Which of the crystals of space group R3m that contain sulfur comes closest to the wanted formation energy

The question here is which of 11 crystals of space group R3m that contain sulfur has a formation energy of −0.65 eV/atom, within 0.04 eV/atom, where the formation energy is calculated with optB88-vdW in SIESTA 5.4.2 one candidate at a time. We start from the mean nearest-neighbour distance of each candidate, which earlier calculations provide, as shown in the following table.

\begin{tabular}{lr}
\hline
candidate & mean nearest-neighbour distance (Å) \\
\hline
TaMoS4 & 2.459 \\
ZnCdSeS & 2.490 \\
ZnHgSeS & 2.465 \\
CdHgSeS & 2.603 \\
GeSb2S4 & 2.708 \\
WMoS4 & 2.433 \\
Mg7Se3S4 & 2.507 \\
Zn4CdSe2S3 & 2.388 \\
GaInS2 & 2.488 \\
In2SeS & 2.646 \\
Hg7Se3S4 & 2.627 \\
\hline
\end{tabular}

Since earlier results for crystals of space group R3m that contain sulfur show that those with a larger mean nearest-neighbour distance mostly have a higher formation energy, we let the mean nearest-neighbour distance guide which candidate comes next. Starting with GeSb2S4, the formation energy is −0.42 eV/atom. The target lies below this value. The next crystal should have a smaller mean nearest-neighbour distance, and In2SeS, at 2.646 Å, is chosen. Its result is −0.63 eV/atom. With this result the search is complete, as this crystal is the one we set out to find.